**Which of the crystals with the half-Heusler structure meets a target Young's modulus**

Calculations with PBE in SIESTA 5.4.2 search 11 crystals with the half-Heusler structure for a Young's modulus of 159.9 GPa, within 6.0 GPa, one candidate at a time. Earlier calculations give the volume per atom of each candidate, as the table below lists.

| candidate | volume per atom (Å³) |
|---|---|
| LaOF | 16.017 |
| MgAuSn | 23.119 |
| TaNiSi | 15.236 |
| HfNF | 11.631 |
| TiPtSi | 17.173 |
| LiAgSe | 21.140 |
| NiMoSi | 14.617 |
| KNaO | 19.026 |
| TiPtGe | 18.033 |
| VNiSi | 13.748 |
| LiMgSn | 22.714 |

Earlier results for crystals with the half-Heusler structure show that those with a larger volume per atom mostly have a lower Young's modulus, and this guides the choice of the next candidate.

For the first candidate, KNaO, the calculation gives 23.9 GPa.

The result falls short of the target. We turn to a crystal with a smaller volume per atom, HfNF with 11.631 Å³, and obtain 248.0 GPa.

The last two results, joined by a straight line, reach the target at a volume per atom of about 14.538 Å³. Next comes NiMoSi, the closest left at 14.617 Å³, which gives 118.9 GPa.

From the last two results, a linear estimate places the target at a volume per atom of about 13.669 Å³. We choose VNiSi, whose volume per atom of 13.748 Å³ is nearest, and obtain 190.9 GPa.

No untried candidate has a volume per atom between 13.748 Å³ and 14.617 Å³, the range in which the results so far and the guiding rule place the wanted crystal. The search therefore ends here, after four runs. It comes closest to the target of 159.9 GPa with VNiSi, at 190.9 GPa.